Goal: find among 11 crystals that contain iridium one with a formation energy of -0.701 eV/atom within 0.070 eV/atom. Candidates are calculated one after another using PBE+U in VASP.

Known volumes per atom from earlier calculations, listed by candidate:

| candidate | structure | volume per atom (Å³) |
|---|---|---|
| Gd4Ir9Ge5 | R-3m | 17.8 |
| Ba2MnIrO6 | I4/mmm | 14.1 |
| Eu2Zn3Ir | P6_3/mmc | 20.8 |
| Eu6Ir2N6O | R-3 | 17.8 |
| Mg2FeIrO6 | P2_1/c | 10.3 |
| Ba3FeIr2O9 | P6_3/mmc | 13.8 |
| La2FeIrO6 | P2_1/c | 12.7 |
| Eu2Rh6Ir6P7 | P-3 | 15.0 |
| Ba3MnIrO6 | R-3c | 15.9 |
| CrIr2O6 | P4_2/mnm | 10.8 |
| LiNiIrO4 | P1 | 10.9 |

Among crystals that contain iridium, a larger volume per atom mostly goes with a higher formation energy. This is known from earlier results. The search uses it to pick candidates. Mg2FeIrO6 is calculated first. It gives -2.014 eV/atom. Too low. So the next pick has a larger volume per atom. Ba3MnIrO6, with 15.9 Å³, gives -2.432 eV/atom. The result for Ba3MnIrO6 moved away from the target, against the rule of thumb. The volume per atom is not all that counts. The search goes on. As the result falls short of the target, the next candidate has a larger volume per atom. Eu2Zn3Ir (20.8 Å³) yields -0.342 eV/atom. Too high. So the next pick has a smaller volume per atom. Gd4Ir9Ge5, with 17.8 Å³, gives -0.690 eV/atom. The target was -0.701 eV/atom. This crystal meets it. No further candidates are needed.